**Finding the thickness of a film with (100) faces that gives HfCo2Si2 (I4/mmm) a target mean nearest-neighbour distance**

For HfCo2Si2 (I4/mmm), the thickness of a film with (100) faces giving a mean nearest-neighbour distance of 2.3476 Å within 0.0010 Å is sought through PBE calculations in CP2K 2026.2. Within this study, simulations are restricted to 3.7, 5.6, 7.5 and 9.3 Å.

Initially, at 7.5 Å, the value is 2.3394 Å. Below target after one run, the search continues at 9.3 Å, with a result of 2.3474 Å. The result agrees with the target of 2.3476 Å within the tolerance, and the search is complete.